# Search among crystals that contain niobium for a crystal with a specified formation energy

Among 12 crystals that contain niobium, the aim was to find one with a formation energy of −0.4107 eV/atom within 0.0800 eV/atom. The formation energy was calculated for one candidate at a time with PBE in the unnamed code.

The table below gives the mean nearest-neighbour distance for each candidate, as obtained in previous calculations.

```
candidate,structure,mean nearest-neighbour distance (Å)
Nb3Ni8,C2/m,2.57
LaYNb2O8,C2,1.97
LuNbGe2O8,I-4m2,1.83
TaNb3P4,Pmm2,2.54
ZrNb2Mo2N5,Imm2,2.16
Ti5Nb2N7,C2/m,2.12
ScNb3Al12,P4mm,2.78
HfNbPb2O6,P4mm,2.15
TiNbNi2Si4,P2/m,2.44
Nb3CN2,P-6m2,2.23
ZrNbC2,P-6m2,2.31
Cs4NbBiBr9Cl3,Cm,2.86
```

The choice was guided by earlier results for crystals that contain niobium, in which a larger mean nearest-neighbour distance mostly went with a higher formation energy.

1. Starting with TaNb3P4, we obtained −1.0180 eV/atom.
2. The next candidate, ScNb3Al12, was chosen for its larger mean nearest-neighbour distance of 2.78 Å, because the previous value was too low. It gave −0.3694 eV/atom.

This crystal was therefore the one sought, and the search ended.